Tuning the in-plane stress of BaSrTi2O6 (P4/mmm) by biaxial strain in the (100) plane

This study addressed the biaxial strain in the (100) plane required for an in-plane stress of -6.764 GPa in BaSrTi2O6 (P4/mmm), within 0.900 GPa. The in-plane stress was calculated with PBE using VASP 6.6.1. Only the settings -2.4, -1.2, +1.2 and +2.4 % were available for the calculations.

The search began at +2.4 %, which gave 6.816 GPa. The result was too high, so the next setting was taken on the side indicated by the relation that more stretching needs more tensile stress. +1.2 % was then calculated, giving 3.626 GPa. A linear estimate from the last two runs placed the target near -2.7 %. The run at -2.4 %, the closest available setting, yielded -8.802 GPa. Because the target lay between the results at -2.4 % and +1.2 %, the search continued at -1.2 %, which gave -4.112 GPa. Between -2.4 % and -1.2 %, two adjacent settings, the result crossed the target of -6.764 GPa without either value falling within the tolerance. The nearest result, -8.802 GPa, was obtained with -2.4 %. By linear interpolation, the target corresponded to about -1.9 %.